We look among 10 films with (11-20) faces that contain sulfur for one with an ionisation energy of 6.222 eV, within 0.050 eV. The candidates are calculated one after the other with r2SCAN, using VASP.

The table below lists the band gap of each candidate, taken from earlier calculations.

| candidate | crystal structure | film | band gap (eV) |
|---|---|---|---|
| CdPbTeS(11-20) | R3m | 4.2 Å | 2.04 |
| Zn3Hg2SeS4(11-20) | R3m | 7.9 Å | 1.75 |
| Cd3SeS2(11-20) | P-3m1 | 3.9 Å | 1.35 |
| Cd5SeS4(11-20) | R3m | 4.2 Å | 2.46 |
| Zn2CdSeS2(11-20) | P3m1 | 7.9 Å | 2.36 |
| ZnPbS2(11-20) | R3m | 7.8 Å | 2.01 |
| SnPb4Se3S2(11-20) | R-3m | 8.5 Å | 1.16 |
| CdPb4Te4S(11-20) | R3m | 4.4 Å | 1.52 |
| Mg2Zn2SeS3(11-20) | P3m1 | 7.9 Å | 3.17 |
| Zn2SeS(11-20) | P3m1 | 7.8 Å | 2.92 |

For films with (11-20) faces that contain sulfur, previous results indicate that the ionisation energy is mostly higher where the band gap is larger. The search makes use of this when choosing the next crystal. We start with Cd5SeS4(11-20). Its ionisation energy is 6.157 eV. Since the value falls short of the target, the next candidate should have a larger band gap. This is Zn2SeS(11-20), at 2.92 eV, which yields 6.251 eV. The result fits the target, so this is the crystal in question. In all, two runs were made.